For HfSe2 (Pca2_1), I searched for the share of Hf replaced by Ti that brings the density to 5.7 g/cm³ ± 0.1 g/cm³. All runs used HSE06 in VASP. My runs are restricted to a fixed set of settings, namely 0, 25, 50, 75 and 100 %.

I began with a run at 75 %, which gave 6.4 g/cm³. The value is above the target. To find the direction, I tried 100 %, which gave 5.7 g/cm³. The result lies within the tolerance of the target, so no further runs are needed.